At which strain along [1-100] under uniaxial stress does the band gap of AlGa3O6 (R3) come to 3.18 eV, within 0.01 eV? I tried to answer this with optB88-vdW calculations in SIESTA. All structures were first relaxed with PBEsol, and the calculations start from those. I could only run the calculations at -2.4, -1.2, 0, +1.2 and +2.4 %, so the answer has to come from those settings.

I began with 0 %, which gives 3.33 eV.
The result is too high, and I do not yet know which way to turn. At +2.4 %, I get 3.19 eV.
That is close enough to the target of 3.18 eV, so the search ends after two runs.